Finding the isotropic strain that gives InP (zinc blende) a chosen shortest interatomic distance

For InP (zinc blende), we look for the isotropic strain that gives a shortest interatomic distance of 2.468 Å within 0.003 Å. The shortest interatomic distance is calculated with LDA, using the unnamed plane-wave code. For this question, the set of allowed settings is fixed: -3, -2.5, -2, -1.5, -1, -0.5, 0, +0.5, +1, +1.5, +2, +2.5 and +3 %.

Run 1 is at +2 % and gives 2.574 Å. At this point the result is too high. It is known that stretching the lattice lengthens the bonds. Applying this, the next setting is +1 %, and the run gives 2.548 Å. The linear estimate from the last two runs is about -2.08 %. At -2 %, the nearest available setting, the result is 2.473 Å. The direction was right, but the step was too small. A run at -2.5 %, further in the same direction, gives 2.460 Å. Settings -2.5 % and -2 % bracket the target of 2.468 Å, yet both results lie outside the tolerance, and no setting exists between them. The best available result is therefore 2.473 Å, obtained with -2 %. Drawing a straight line between the two results gives about -2.19 % as the point where the target would be reached.